The target is a mean nearest-neighbour distance of 2.5843 Å for In3AsP2 (P3m1), within 0.0005 Å. The corresponding biaxial strain in the (0001) plane is located by a sequence of SevenNet-l3i5 calculations in SevenNet 0.13.0. Within the present scheme, calculations are possible exclusively at -1.5, -1, -0.5 and 0 %.

The search begins at −0.5 %, where the value is 2.5915 Å. The current value is too high. It is known that stretching a crystal usually moves its atoms apart. The search therefore moves to −1 %, which yields 2.5887 Å. A linear estimate from the last two runs gives about −1.79 %. Since −1.5 % is the nearest available setting, it is used next, yielding 2.5843 Å. The result is within the tolerance, so the search is complete after three runs.